Calculations with SevenNet-0 in SevenNet, carried out for one candidate at a time, are used to find which of 12 crystals of space group R3m that contain antimony has a shear modulus of 28 GPa within 1 GPa. The table below lists the formation energy of each candidate, taken from earlier calculations.

```
candidate	formation energy (eV/atom)
Ga5SbAs2P2	-0.31
In7Au4Sb	-0.22
NiSnSb2	0.07
Ga7Sb2P5	-0.30
Ga3InSb2P2	-0.20
AlGa2InSb4	-0.14
Ga5SbP2N2	-0.09
Al2Ga5Sb4P3	-0.25
In4Sb2AsP	-0.14
Ti2FeCoSb2	-0.59
Ti2CoRuSb2	-0.57
InB3Sb2P2	0.20
```

Earlier results for crystals of space group R3m that contain antimony show that those with a higher formation energy mostly have a lower shear modulus. This trend guides the choice of candidates. For the first candidate, Ga3InSb2P2, the calculation gives 19 GPa. As the result falls short of the target, the next candidate has a lower formation energy. This is Ga5SbAs2P2, at −0.31 eV/atom, which gives 25 GPa. This is too low, so a crystal with a lower formation energy is taken next: Ti2CoRuSb2, whose formation energy is −0.57 eV/atom. It gives 28 GPa. With its result inside the tolerance, this crystal is the one sought, and no further candidates are examined.